### Looking through crystals of space group Fm-3m for a crystal with a given effective electron mass

We search 10 crystals of space group Fm-3m for one with an effective electron mass of 0.27 mₑ to within 0.02 mₑ, running HSE06 calculations in VASP 6.6.1 one candidate at a time.

The table below lists the minimum direct gap for every candidate, taken from earlier calculations.

```
candidate   minimum direct gap (eV)
ScTaSn2O6                       2.8
Ba2TiPbO6                       3.1
Cs2AgBiCl6                      3.9
NbAlPb2O6                       3.8
Ba2BiAsO6                       4.0
Ba2TaAsO6                       3.3
Ca2ScTaO6                       4.8
Ba2BiPO6                        4.5
Ba2TaAlO6                       5.2
ScTaPb2O6                       3.7
```

Earlier results give us a hint for crystals of space group Fm-3m. Those whose minimum direct gap is larger mostly have an effective electron mass that is larger, so we pick candidates with that in mind.

For NbAlPb2O6, the first candidate, we obtain 0.58 mₑ.

Too high. We move to ScTaSn2O6, whose minimum direct gap is smaller at 2.8 eV, and get 0.26 mₑ.

That matches the target of 0.27 mₑ, so this is the crystal we were looking for, found after two runs.